Looking for a target ionisation energy among films that contain tellurium

Out of 13 films that contain tellurium, we want the one with an ionisation energy of 4.49 eV, give or take 0.07 eV. Each candidate gets its own HSE06@PBE run in GPAW. The structures weren't relaxed with the same method. That was done beforehand with PBEsol. Each candidate has a known band gap from earlier calculations. They are listed below.

```json
[
  {"candidate": "Cs2TeCl6(111)", "crystal structure": "Fm-3m", "film": "18.1 Å", "band gap (eV)": 3.477},
  {"candidate": "Zn2CdTe3(100)", "crystal structure": "I-4m2", "film": "8.8 Å", "band gap (eV)": 2.421},
  {"candidate": "ZnCd2Te2S(11-20)", "crystal structure": "P3m1", "film": "6.5 Å", "band gap (eV)": 2.370},
  {"candidate": "LiBiTeSe(100)", "crystal structure": "Pmn2_1", "film": "6.7 Å", "band gap (eV)": 1.074},
  {"candidate": "MgZnTe2(11-20)", "crystal structure": "P3m1", "film": "6.6 Å", "band gap (eV)": 2.980},
  {"candidate": "Cd2TeSe(11-20)", "crystal structure": "P3m1", "film": "6.7 Å", "band gap (eV)": 2.431},
  {"candidate": "Zn2Te3O8(001)", "crystal structure": "C2/c", "film": "11.5 Å", "band gap (eV)": 4.808},
  {"candidate": "ZnCd2Te3(010)", "crystal structure": "Imm2", "film": "6.7 Å", "band gap (eV)": 2.283},
  {"candidate": "CdPb3Te4(100)", "crystal structure": "C2/m", "film": "7.3 Å", "band gap (eV)": 0.766},
  {"candidate": "Ge4Te2SeS(010)", "crystal structure": "Cm", "film": "4.0 Å", "band gap (eV)": 1.103},
  {"candidate": "YAgTe2(100)", "crystal structure": "P-42_1m", "film": "13.8 Å", "band gap (eV)": 1.611},
  {"candidate": "Pb2TeSe(11-20)", "crystal structure": "R-3m", "film": "8.9 Å", "band gap (eV)": 1.367},
  {"candidate": "Cs2TeI6(111)", "crystal structure": "Fm-3m", "film": "20.1 Å", "band gap (eV)": 1.888}
]
```

For films that contain tellurium, a larger band gap mostly goes with a higher ionisation energy. That is what earlier results show. So it guides our choice.

1. We start with Ge4Te2SeS(010). Its ionisation energy comes out at 4.81 eV.
2. That's above the target. We go for a smaller band gap: CdPb3Te4(100), with 0.766 eV. Result: 4.48 eV.

4.48 eV for CdPb3Te4(100). That's close enough to 4.49 eV, and we stop after two runs.